Using PBE in GPAW, the electron affinity is calculated for candidates from a set of 12 films that contain tellurium, one after another, until one reaches 3.845 eV within 0.050 eV. The atomic positions and cell shapes were optimized in advance with another method, LDA. The following table summarizes the band gap of the candidates, as obtained in earlier calculations.

| candidate | crystal structure | film | band gap (eV) |
|---|---|---|---|
| CdTe(10-10) | wurtzite | 11.8 Å | 1.337 |
| SnPbTe2(11-20) | R-3m | 4.5 Å | 0.790 |
| ZnCd2Te2Se(010) | Imm2 | 8.7 Å | 1.310 |
| GaInTe2(11-20) | R-3m | 4.2 Å | 0.427 |
| HgZnTe2(11-20) | R3m | 4.4 Å | 1.814 |
| MgCdTe2(11-20) | P3m1 | 9.1 Å | 2.188 |
| Mg2CdHg2Te3S2(010) | Cm | 4.4 Å | 2.276 |
| ScIn3Te4(100) | – | 8 Å, Te at the surface | 0.636 |
| GaIn3Te4(100) | I-42m | 4.1 Å | 0.395 |
| ScIn3Te2S2(100) | – | 8 Å, S at the surface | 0.910 |
| Bi2TeO2(100) | I4/mmm | 3.9 Å | 0.883 |
| ScIn3Te2Se2(100) | – | 8 Å, Se at the surface | 0.858 |

Earlier results for films that contain tellurium indicate that the band gap and the electron affinity mostly move in opposite directions. Candidates with a larger band gap are therefore expected to have a smaller electron affinity.

The search begins with Mg2CdHg2Te3S2(010), and the calculation gives 3.356 eV. Because the last result is too low, the search moves to a crystal with a smaller band gap, namely HgZnTe2(11-20) (1.814 eV). The result is 3.223 eV. The calculation for HgZnTe2(11-20) does not follow the expected trend and takes the result further from the target. This indicates that more than the band gap is involved, and the search carries on. Because the last result is too low, the search moves to a crystal with a smaller band gap, namely ScIn3Te2S2(100) (0.910 eV). The result is 4.707 eV. A straight line fitted to the previous two results reaches the target at a band gap of about 1.435 eV. Of those not yet calculated, CdTe(10-10) (1.337 eV) comes nearest and yields 3.837 eV. This is close enough to the target of 3.845 eV, and the search among the crystals ends here.